We want to find the biaxial strain in the (0001) plane at which MgZnO2 (P3m1) has a volume per atom of 11.64 Å³, to within 0.03 Å³. The calculations use rigid-ion Morse in LAMMPS. Calculations can be done at -4.5, -3, -1.5 and 0 % and at no other settings.

Our first calculation is at 0 %, and it gives 11.84 Å³.

The current value is too high. From physics, stretching a crystal usually gives it more volume, so the search moves on to -1.5 %. The result is 11.73 Å³.

A linear estimate from the last two points puts the target near -2.7 %, so we run at -3 %, the closest setting, and get 11.57 Å³.

There is no setting that meets the target. It lies between the results for -3 % and -1.5 %, and neither is close enough. We keep -3 % as the closest, with 11.57 Å³, and note that a linear interpolation gives about -2.3 % for 11.64 Å³.